# Picking one of the crystals of space group Pmm2 that contain phosphorus by its transverse speed of sound

The question was which of 10 crystals of space group Pmm2 that contain phosphorus had a transverse speed of sound of 3.4 km/s, within 0.1 km/s. We calculated the transverse speed of sound one candidate at a time, with PET-MAD-S 1.6+D3(BJ) in UPET 0.3.1. For each candidate, the mean atomic mass was known in advance. The table gives it.

```
candidate	mean atomic mass (u)
Al4SbAsP2	46
GaInAsP	73
Al4As3P	45
In6Sb2As3P	99
Al6Sb2As3P	55
AlGaIn2P4	56
Ga3In3Sb2As2P2	84
Al3InSbAsP2	57
AlInAsP	62
AlIn3SbAsP2	79
```

Among crystals of space group Pmm2 that contain phosphorus, a higher mean atomic mass had mostly gone with a lower transverse speed of sound in earlier results. We used this to choose. A first calculation on Ga3In3Sb2As2P2 gave a transverse speed of sound of 2.4 km/s. That was too low. So a crystal with a lower mean atomic mass came next: Al4As3P, with 45 u. It gave 3.5 km/s. This crystal met the target of 3.4 km/s. The search ended.